Selecting from crystals of space group R-3m that contain silicon by mean nearest-neighbour distance

Which of 10 crystals of space group R-3m that contain silicon has a mean nearest-neighbour distance of 2.299 Å, within 0.040 Å? The mean nearest-neighbour distance is calculated with PET-OMAD-S in UPET, one candidate at a time.

For guidance, the known mean atomic mass of each candidate appears in the following table.

| candidate | mean atomic mass (u) |
|---|---|
| SrSi2 | 48 |
| CaSi2 | 32 |
| BaSi2 | 64 |
| CoNiSi4 | 38 |
| Si2B13 | 13 |
| Si2Ge3 | 55 |
| Si3Sn | 51 |
| SiGe3 | 61 |
| Si5GeN8 | 23 |
| FePdSi4 | 46 |

Among crystals of space group R-3m that contain silicon, earlier results show that a higher mean atomic mass mostly goes with a larger mean nearest-neighbour distance, and the choice follows this.

The first candidate is Si5GeN8, and its mean nearest-neighbour distance comes out as 1.817 Å.

Below target, so the search moves to a higher mean atomic mass: FePdSi4 at 46 u gives 2.303 Å.

That matches the target of 2.299 Å, so this is the crystal the search was looking for. Total: two runs.